Using the unnamed code and PBEsol, the minimum direct gap of 8 crystals of space group Imm2 is calculated candidate by candidate until one reaches 2.062 eV within 0.040 eV. Already available for each candidate is its mean atomic mass, as listed here.

| candidate | mean atomic mass (u) |
|---|---|
| K4HfCS6 | 44.9 |
| AlIn2P3 | 58.3 |
| AlGaInSb3 | 96.1 |
| AlIn2Sb3 | 103.7 |
| Al2Ga3As5 | 63.8 |
| AlIn2As3 | 80.2 |
| AlIn2N3 | 49.8 |
| Zn4CdTeSe4 | 81.7 |

Here we rely on earlier results for crystals of space group Imm2, in which a higher mean atomic mass mostly goes together with a smaller minimum direct gap. The first candidate is AlIn2Sb3, whose minimum direct gap comes out as 0.206 eV. To bring the value up, the next candidate has a lower mean atomic mass: K4HfCS6 (44.9 u). It returns 2.059 eV. Since this crystal meets the target, the search is complete after two runs.